Using VASP 6.6.1 with r2SCAN, I searched for the pressure at which the lattice parameter c of ZnCd3Te3Se (R3m) comes to 43.946 Å, within 0.020 Å. For this check, the available settings are 0, 0.5, 1 and 1.5 GPa, so the answer has to come from one of those.

The first calculation, at 0 GPa, gives 44.077 Å. The value so far is too high. Since pressure usually shortens the lattice parameters, the next run goes to 1 GPa, which gives 43.796 Å. Drawing a straight line through the last two results puts the target near 0.47 GPa. I ran the nearest setting, 0.5 GPa, and got 43.936 Å. This one is inside the tolerance, and the search ends with three runs.